Goal: among 10 crystals of two elements, one with a maximum zone-centre phonon frequency without LO shift of 361.40 cm⁻¹, within 10.00 cm⁻¹. I run r2SCAN in the unnamed code on the candidates one after the other.

Here is the mean nearest-neighbour distance of each candidate, as known from earlier work:

| candidate | structure | mean nearest-neighbour distance (Å) |
|---|---|---|
| PbF2 | Pnma | 2.424 |
| La5Pb3 | P6_3/mcm | 3.330 |
| SiGe | P6_3mc | 2.397 |
| Ta2Si | I4/mcm | 2.594 |
| GeO2 | rutile | 1.877 |
| NbC | rock salt | 2.241 |
| Al3Ag | P-6m2 | 2.828 |
| ThRh2 | P6_3/mmc | 2.798 |
| AlAs | zinc blende | 2.459 |
| SiGe3 | P2/m | 2.405 |

Among crystals of two elements, a larger mean nearest-neighbour distance has mostly gone with a lower maximum zone-centre phonon frequency without LO shift in earlier results, so I let that guide the choice.

Candidate 1 is La5Pb3. Result: 122.28 cm⁻¹. The result is below the target, so I picked Al3Ag, with a smaller mean nearest-neighbour distance of 2.828 Å. Result: 327.39 cm⁻¹. The linear estimate from the last two results is a mean nearest-neighbour distance of about 2.745 Å. The closest remaining candidate is ThRh2, at 2.798 Å, which gives 146.30 cm⁻¹. The rule of thumb fails for ThRh2: the result moved away from the target. There is more to it than the mean nearest-neighbour distance. To bring the value up I chose SiGe, whose mean nearest-neighbour distance of 2.397 Å is smaller. Its result is 416.38 cm⁻¹. By a straight line through the last two points, the target lies at a mean nearest-neighbour distance of about 2.479 Å. Of the candidates left, AlAs is closest with 2.459 Å. It gives 357.71 cm⁻¹. That matches 361.40 cm⁻¹ within tolerance, so I have my crystal.